This search looks for the thickness of a film with (001) faces that gives LiGaO2 (I4_1/amd) an electron affinity of 4.928 eV, with a tolerance of 0.040 eV. All runs use PBEsol in VASP. The available settings are limited to 4.3, 6.4, 8.5 and 10.7 Å.

At 8.5 Å, the first result is 4.160 eV. This is too low, and one run does not show which way to go. A second run at 4.3 Å gives 4.912 eV. With 4.912 eV at 4.3 Å, the target of 4.928 eV is met after two runs.